BN (zinc blende): setting the band gap by share of B replaced by In

Our goal here: a band gap of 4.366 eV for BN (zinc blende), within 0.200 eV, by choosing the right share of B replaced by In. All runs are done with r2SCAN+D3(BJ) in VASP. All structures used here were first relaxed with PBEsol. Calculations are limited to this set: 0, 25, 50 and 100 %.

We start at 0 % and get 4.984 eV. The first run used the setting at one end of the range, and its result was already too high. That leaves only the settings on one side, so the next run uses 50 %, which gives 1.124 eV. Since the target falls between the runs at 0 % and 50 %, the next run is at 25 %, between the two. The result is 3.881 eV. Here the search runs out of settings. 4.366 eV lies between what 0 % and 25 % give, but both results are outside the tolerance. The nearer one comes from 25 %, with 3.881 eV. A straight line between the two results suggests about 14 % as the setting that would reach the target.